## Adjusting strain along [010] under uniaxial stress to reach a target volume per atom in TaNbP2 (Imm2)

At which strain along [010] under uniaxial stress does the volume per atom of TaNbP2 (Imm2) reach 15.93 Å³, within 0.01 Å³? We answer this with calculations using PBE in VASP 6.6.1. For this question, the set of allowed settings is fixed: 0, +0.75, +1.5 and +2.25 %.

Starting at +0.75 %, the calculation gives 15.97 Å³. At this point the result is too high. It is known that stretching a crystal usually gives it more volume. Applying this, the next setting is 0 %, and the run gives 15.93 Å³. This is within the tolerance, so the search ends.